Matching a required minimum direct gap across crystals that contain selenium

We sought to identify which of 10 crystals that contain selenium has a minimum direct gap of 1.621 eV, to within 0.100 eV, by calculating the minimum direct gap of one candidate at a time with PBE0 in PySCF. Prior to these calculations, all structures were relaxed with PBEsol. For each candidate the mean atomic mass is already available, and the values are listed below.

| candidate | mean atomic mass (u) |
|---|---|
| Sn2Pb2Te3Se (C2/m) | 139.2 |
| CdSe (zinc blende) | 95.7 |
| Hg2SeS (P3m1) | 128.1 |
| Cd4SeS3 (Pm) | 78.1 |
| TaCu3Se2S2 (Cmm2) | 74.2 |
| Pb2SeS (R-3m) | 131.4 |
| Cd4Te3Se (R3m) | 113.9 |
| GePb2Se3 (P-3m1) | 120.7 |
| RuSe2 (Pnnm) | 86.3 |
| MgSe (wurtzite) | 51.6 |

The selection relied on a trend seen in earlier results for crystals that contain selenium, in which a higher mean atomic mass usually accompanies a smaller minimum direct gap. For the first candidate, Cd4SeS3, the calculation gave 2.470 eV. To lower the value, a candidate with a higher mean atomic mass was selected. CdSe, with 95.7 u, gave 1.921 eV. A linear estimate based on the two latest results puts the target near a mean atomic mass of 105.3 u. The nearest remaining candidate is Cd4Te3Se, with 113.9 u, which yielded 1.656 eV. Cd4Te3Se, at 1.656 eV, fulfils the criterion, and the search concluded after three runs.